Which of the crystals that contain mercury has the required transverse speed of sound

Among 9 crystals that contain mercury, we want the one whose transverse speed of sound lies within 0.040 km/s of 2.084 km/s. We calculate the transverse speed of sound for one candidate at a time with MACE-MPA-0, using MACE 0.3.16. The table below lists the mean nearest-neighbour distance of each candidate, taken from earlier calculations.

```
candidate,mean nearest-neighbour distance (Å)
Zn2BeHgS4 (P3m1),2.2912
HgSe (wurtzite),2.7203
MgHgC2O6 (R-3),1.4897
Hg6TeSe3S2 (P3m1),2.6800
HgPd2Pt (C2/m),2.8156
MgCd2HgSe4 (Pmm2),2.6492
HgSnPb2Te4 (P2/m),3.1642
Zn3CdHg2Se6 (Cm),2.5444
HgSe (zinc blende),2.7236
```

For crystals that contain mercury, previous results indicate that the transverse speed of sound mostly falls as the mean nearest-neighbour distance rises: a larger mean nearest-neighbour distance tends to mean a lower transverse speed of sound. The choice of candidate follows this trend. The calculation for Zn2BeHgS4, our first candidate, returns 2.432 km/s. Too high. We move to a crystal with a larger mean nearest-neighbour distance, namely MgCd2HgSe4 (2.6492 Å), which gives 1.611 km/s. A straight line through the last two results suggests a mean nearest-neighbour distance near 2.4429 Å. Zn3CdHg2Se6, at 2.5444 Å, is the nearest remaining candidate and yields 1.663 km/s. Result of the search: no match. The values computed so far, read against the search rule, place the required mean nearest-neighbour distance between 2.2912 Å and 2.5444 Å. None of the candidates we have not yet tried lies in that range. The value for Zn2BeHgS4, 2.432 km/s, was the closest.